Searching crystals of two elements for a target minimum direct gap

This search goes through 10 crystals of two elements to find one with a minimum direct gap of 1.600 eV within 0.200 eV. Candidates are calculated one by one using HSE06@PBE in GPAW. All structures used here were first relaxed with PBE. Before starting, here is the mean atomic mass of every candidate, taken as known.

| candidate | structure | mean atomic mass (u) |
|---|---|---|
| BP | R-3m | 20.9 |
| RbCl | P6_3/mmc | 60.5 |
| ZnSe2 | Pa-3 | 74.4 |
| CdS | wurtzite | 72.2 |
| Ag2S | Cmcm | 82.6 |
| CaS | rock salt | 36.1 |
| ZnO | P6_3mc | 40.7 |
| SiO2 | Fd-3m | 20.0 |
| SiO2 | I4/mmm | 20.0 |
| BeO | wurtzite | 12.5 |

The choice is guided by what earlier results show for crystals of two elements: where the mean atomic mass is higher, the minimum direct gap is mostly smaller.

Our first candidate, BP, gives a minimum direct gap of 3.305 eV.

Since the result is too high, the next candidate should have a higher mean atomic mass. We take ZnO (40.7 u) and get 2.361 eV.

The last two results give a linear estimate of about 56.7 u for the mean atomic mass. Of the crystals still left, RbCl is closest at 60.5 u. Its result is 5.769 eV.

The result for RbCl breaks the rule of thumb, a reminder that the mean atomic mass is not the only factor. The search continues. To bring the result down, we choose Ag2S, whose mean atomic mass of 82.6 u is higher. Its result is 1.569 eV.

This crystal meets the target of 1.600 eV within the tolerance, so we stop after four runs.